Calculations with VASP at the PBE+D3(BJ) level are used to find the biaxial strain in the (0001) plane at which Sb2Te2Se (R-3m) has a mean nearest-neighbour distance of 2.9863 Å ± 0.0020 Å. Calculations are available only at -2, -1, 0, +1 and +2 %.

Run 1: -2 %, result 2.9691 Å. The current value is too low. Since stretching a crystal usually moves its atoms apart, the next setting is -1 %, which gives 2.9779 Å. A linear estimate based on the last two runs gives 0.0 %. The closest available setting is 0 %. It yields 2.9869 Å. This value meets the target within the tolerance, and the search is finished after three runs.